To find the pressure at which the density of GaIn3Se3S (P3m1) comes to 5.9 g/cm³ within 0.1 g/cm³, we ran LDA calculations in CP2K 2026.2. The possible settings were 0, 1, 2 and 4 GPa, and runs were restricted to these.

We started at 0 GPa, which gave 5.4 g/cm³. Because pressure raises the density and the last result was too low, the next setting followed directly: 1 GPa. Its run gave 5.5 g/cm³. Drawing a straight line through the last two results put the target near 5.0 GPa. The closest setting we could use was 4 GPa. It gave 5.9 g/cm³. The value was within the tolerance, so we stopped after three runs.